A Fermi velocity of 3.278 ×10⁵ m/s, to within 0.100 ×10⁵ m/s, is sought among 11 crystals that contain ruthenium. Each candidate in turn is calculated with LDA in the unnamed code. The table below gives the mean nearest-neighbour distance of each candidate, taken from earlier calculations.

\begin{tabular}{lrr}
\hline
candidate & structure & mean nearest-neighbour distance (Å) \\
\hline
Ru2W & P-3m1 & 2.5756 \\
Ru2SbS & Pmm2 & 2.4200 \\
Mn2CoRu & Pmmm & 2.4299 \\
Ru2PS & Pmm2 & 2.3475 \\
Ru2AsSe & Pmm2 & 2.4504 \\
Ru2AsTe & Pmm2 & 2.4934 \\
Ru2AsO & Pmm2 & 2.2826 \\
TiTaRu2 & P2/m & 2.6021 \\
NiRu & P4/mmm & 2.5432 \\
AlRu & CsCl type & 2.5575 \\
ZrRuSiN & R3m & 2.2124 \\
\hline
\end{tabular}

The choice is guided by earlier results for crystals that contain ruthenium: within that group, those with a larger mean nearest-neighbour distance mostly show a higher Fermi velocity.

The search starts with TiTaRu2, which gives 4.886 ×10⁵ m/s.

The result is above the target, which points to a crystal with a smaller mean nearest-neighbour distance. Ru2SbS, whose mean nearest-neighbour distance is 2.4200 Å, gives 3.592 ×10⁵ m/s.

A linear estimate based on the last two results puts the required mean nearest-neighbour distance at about 2.3758 Å. The nearest candidate left is Ru2PS, with 2.3475 Å, and the calculation gives 3.326 ×10⁵ m/s.

Being within the tolerance, this crystal satisfies the search, and no further candidates are examined.